**Finding a target effective electron mass among crystals of space group R-3m**

Our goal is an effective electron mass of 0.209 mₑ, within 0.020 mₑ, among 11 crystals of space group R-3m. We run PBEsol in SIESTA 5.4.2 on one candidate at a time. Here are the band gaps of the candidates, all from earlier calculations.

| candidate | band gap (eV) |
|---|---|
| Ba2PCl | 1.3 |
| RbKI2O8 | 2.6 |
| YAlN2 | 0.6 |
| Sc3InN4 | 0.6 |
| Cs3RbI3Cl | 3.7 |
| MgZnSe2 | 0.5 |
| GaCuS2 | 0.5 |
| MgGeN2 | 2.1 |
| RbLaO2 | 3.3 |
| LiLaO2 | 3.1 |
| KICl2 | 1.9 |

The choice is guided by what earlier results show for crystals of space group R-3m: where the band gap is larger, the effective electron mass is mostly larger as well. We start with Cs3RbI3Cl, which gives 0.339 mₑ. To bring the result down, we choose LiLaO2, whose band gap of 3.1 eV is smaller. Its result is 0.536 mₑ. The result for LiLaO2 breaks the rule of thumb, a reminder that the band gap is not the only factor. The search continues. We are above the target. The next crystal, KICl2, has a smaller band gap (1.9 eV) and gives 1.087 mₑ. The result for KICl2 breaks the rule of thumb, a reminder that the band gap is not the only factor. The search continues. To bring the result down, we choose MgZnSe2, whose band gap of 0.5 eV is smaller. Its result is 0.213 mₑ. Its value is close enough to 0.209 mₑ, which makes it the crystal we wanted. The search took four runs.